Among 17 crystals of space group Pm, a crystal is sought whose formation energy is −1.25 eV/atom, within 0.10 eV/atom. Each candidate is calculated in turn with PBEsol, using VASP 6.6.1.

From earlier calculations, the candidates have the following values of volume per atom.

| candidate | volume per atom (Å³) |
|---|---|
| Pd3Pt2RuSi3 | 14.1 |
| Al4GaIn3As2P6 | 22.8 |
| Hf2TaCN2 | 11.3 |
| ZrTiTa2Si4 | 15.4 |
| Y3Al3Ga2N8 | 13.1 |
| NaTlH2O2 | 14.3 |
| TaVO5 | 12.3 |
| Al6Sb4AsP | 26.6 |
| Co3PdSi2Ge2 | 12.8 |
| Ni3PtSi4 | 12.6 |
| AlGa2InSb3As | 28.6 |
| Hf3TiAlSi3 | 16.7 |
| Pt2Ir2SiGe3 | 15.5 |
| Al2Ni2CuAg5 | 14.7 |
| HfTiW2O8 | 11.3 |
| HfCoIr2Si4 | 14.2 |
| BaSnC2S2N2Cl2 | 21.3 |

For crystals of space group Pm, previous results indicate that the formation energy is mostly higher where the volume per atom is larger. Candidates are chosen accordingly.

The search begins with HfCoIr2Si4. Its formation energy is calculated as −0.63 eV/atom.

As the value is above the target, HfTiW2O8 is tried next, having a smaller volume per atom (11.3 Å³). It yields −2.59 eV/atom.

A linear estimate places the target at a volume per atom of about 13.3 Å³. Among the remaining candidates, Y3Al3Ga2N8 is nearest with 13.1 Å³, and its result is −1.18 eV/atom.

This crystal is the one sought, and the search ends here.